The task is to pick out, from 8 crystals of space group C2/c, a crystal whose formation energy is -0.8112 eV/atom within 0.0300 eV/atom. Each candidate is calculated in turn with rev-vdW-DF2, using VASP 6.6.1. For reference, these are the mean nearest-neighbour distances of the candidates, known from earlier calculations:

```
candidate  mean nearest-neighbour distance (Å)
RuO4                                      1.70
PdCl2                                     2.32
VTe4                                      2.74
RuS4                                      2.10
MnIrBr6                                   2.48
VO4                                       1.56
VSe4                                      2.42
VS4                                       2.11
```

Earlier results for crystals of space group C2/c show that those with a larger mean nearest-neighbour distance mostly have a higher formation energy, so I used that to guide the choice.

The first candidate was PdCl2, with a formation energy of -0.5721 eV/atom.

That is too high, so the next candidate has a smaller mean nearest-neighbour distance: VS4, with 2.11 Å. It gave -0.6998 eV/atom.

Since the result is above the target, I moved to a smaller mean nearest-neighbour distance and took RuO4 (1.70 Å), which gave -0.7981 eV/atom.

Since that is close enough to -0.8112 eV/atom, this crystal is the one the search was meant to find, and the search ends after three runs.